Goal: find the thickness of a film with (010) faces at which the minimum direct gap of Mg4Te3Se (Cm) is 2.63 eV, give or take 0.03 eV. The calculations are done with LDA in SIESTA 5.4.2. We relaxed the structures with PBE first and then ran the calculations on them. Only a fixed set of settings is available for runs, namely 4.5, 6.8, 9 and 11.3 Å.

Our first run is at 9 Å, with a result of 2.54 eV. That is too low, and from one run we cannot tell which way to go, so the second run is at 4.5 Å. It gives 3.03 eV. Since the target falls between 4.5 Å and 9 Å, the next run is at 6.8 Å, in between. The result is 2.61 eV. That lands within the tolerance, so we are done after three runs.